For AlSb (zinc blende), the task is to tune the biaxial strain in the (001) plane until the band gap is 1.511 eV, within 0.020 eV. Each setting is calculated with G0W0@PBE in ABINIT. Before these calculations, the structures had already been relaxed with LDA. We can run the calculation at -4.5, -3, -1.5 and 0 %, but not at settings between these values.

Our first calculation was done at 0 %. It gives 1.632 eV. The first run already used the setting at the end of the range, and its value came out too high. Only settings on one side remain, so the next run used -1.5 %, which gave 1.499 eV. This result is inside the tolerance, so the search is complete.